Tuning the density of states near the Fermi level of Na3In (I4/mmm) through the pressure

At which pressure does the density of states near the Fermi level of Na3In (I4/mmm) reach 0.47 states/eV per atom, within 0.01 states/eV per atom? We answer this with calculations using r2SCAN in VASP. Structure relaxation was done separately, with PBEsol. The calculations can be done only at 0, 2, 4 and 6 GPa.

The first run is at 4 GPa. It gives 0.45 states/eV per atom. This value is too low. One run does not show which way to go. So we make a second run at 6 GPa. It gives 0.43 states/eV per atom. The last two runs give a linear estimate of about 2.0 GPa. The nearest available setting is 2 GPa. There we get 0.48 states/eV per atom. This value is close enough to the target. No further runs are needed.